Finding the pressure at which ZnSnO3 (R32) reaches a target mean nearest-neighbour distance

Which pressure gives ZnSnO3 (R32) a mean nearest-neighbour distance of 2.0156 Å, within 0.0030 Å? Runs with SevenNet-0 in SevenNet 0.13.0 are carried out until this is settled. The setup permits calculations at 0, 5, 10 and 15 GPa, and no other values can be chosen.

Starting at 10 GPa, the value comes out as 2.0243 Å. Because the current value is too high and pressure usually brings the atoms closer together, the setting is moved accordingly. The run at 15 GPa gives 2.0102 Å. Since 10 GPa and 15 GPa are neighbouring settings whose results bracket the target of 2.0156 Å, and neither result is within the tolerance, no available setting satisfies the condition. The nearest result is 2.0102 Å, obtained with 15 GPa. By linear interpolation the target corresponds to about 13.1 GPa.